Calculations with r2SCAN+D3(BJ) in VASP 6.6.1, one candidate at a time, are used to find which of 9 point defects in crystals that contain tin has a change in volume per atom of 1.6 %, within 0.1 %. For each candidate, the distance to the site's neighbours is available from earlier calculations, as listed here.

| candidate | crystal structure | defect | mean distance to neighbours (Å) |
|---|---|---|---|
| Ge3Sn2 | Cm | 25% In | 2.776 |
| Si3GeSnC3 | P3m1 | 16.7% N | 2.052 |
| HfSnSe2S2 | P3m1 | I-doped, cell of 24 atoms | 2.952 |
| SnSe2 | CdI2 type | Te-doped, cell of 27 atoms | 2.886 |
| TaSn2Se4S2 | P3m1 | Cl-doped, cell of 36 atoms | 2.804 |
| Zr2Sn2SeS7 | P3m1 | Al-doped, cell of 36 atoms | 2.450 |
| BaSnF4 | P4/nmm | In-doped, cell of 24 atoms | 2.185 |
| HfSnSeS3 | P3m1 | Cl-doped, cell of 24 atoms | 2.655 |
| PtSnS4 | C2/m | As-doped, cell of 36 atoms | 2.541 |

Earlier calculations on point defects in crystals that contain tin show that the change in volume per atom mostly increases with the distance to the site's neighbours. This rule, which we apply only to point defects in crystals that contain tin, guides the choice.

Our first choice is Ge3Sn2 with 25% In, which gives -0.9 %. We are below the target, so we move to Te-doped SnSe2, with a larger distance to the site's neighbours of 2.886 Å. Its result is 1.6 %. The result fits the target of 1.6 %, so this is the crystal we wanted. In all, the search took two runs.